Among 12 crystals that contain lithium, we seek one with a maximum zone-centre phonon frequency without LO shift of 1855.4 cm⁻¹ within 20.0 cm⁻¹. The calculations use PBE as implemented in SIESTA 5.4.2, one candidate at a time.

For each candidate, the volume per atom is known from previous calculations. These values are shown below.

```json
[
  {"candidate": "LiNi6P4 (P-6m2)", "volume per atom (Å³)": 12.0},
  {"candidate": "LiMgSn (half-Heusler)", "volume per atom (Å³)": 22.7},
  {"candidate": "Li2NiH4 (I4/mmm)", "volume per atom (Å³)": 8.3},
  {"candidate": "Li3P (P6_3/mmc)", "volume per atom (Å³)": 15.1},
  {"candidate": "Li2CdGe (Heusler)", "volume per atom (Å³)": 16.6},
  {"candidate": "LiAgO (P4/mmm)", "volume per atom (Å³)": 12.5},
  {"candidate": "Li2LaIn (Heusler)", "volume per atom (Å³)": 23.0},
  {"candidate": "Na6LiAuS4 (C2/m)", "volume per atom (Å³)": 23.6},
  {"candidate": "Li2CuS2 (P-4m2)", "volume per atom (Å³)": 17.4},
  {"candidate": "NaLiNb2O6 (R3)", "volume per atom (Å³)": 11.8},
  {"candidate": "Ca4Li2CdAg (R-3m)", "volume per atom (Å³)": 27.9},
  {"candidate": "LiMgSn (P6_3/mmc)", "volume per atom (Å³)": 22.6}
]
```

Previous results on crystals that contain lithium indicate that the maximum zone-centre phonon frequency without LO shift is mostly lower where the volume per atom is larger. The search relies on this trend.

Our first candidate, Li2CdGe, yields 365.3 cm⁻¹.

This falls short of the target. The next candidate has a smaller volume per atom. We choose Li2NiH4, with 8.3 Å³, which yields 1865.5 cm⁻¹.

The target, 1855.4 cm⁻¹, is thus met by this crystal. In total the search took two runs.